Finding the strain along [0001] under uniaxial stress that gives Al3Pt2 (P-3m1) a target product of resistivity and mean free path

Target: a product of resistivity and mean free path of 17.145 ×10⁻¹⁶ Ω m² for Al3Pt2 (P-3m1), within 0.010 ×10⁻¹⁶ Ω m². The strain along [0001] under uniaxial stress is varied in PBEsol runs with GPAW. Settings are limited to -0.5, 0, +0.5 and +1 %.

The search starts at +1 %, which gives 17.330 ×10⁻¹⁶ Ω m².
Because the first run already sits at the end of the available range and its result is too high, the search continues on the one remaining side with +0.5 %, which yields 17.247 ×10⁻¹⁶ Ω m².
A straight line through the two latest runs hits the target at about -0.11 %. At 0 %, the nearest available setting, the result is 17.150 ×10⁻¹⁶ Ω m².
That is close enough to the target of 17.145 ×10⁻¹⁶ Ω m², and the search stops after three runs.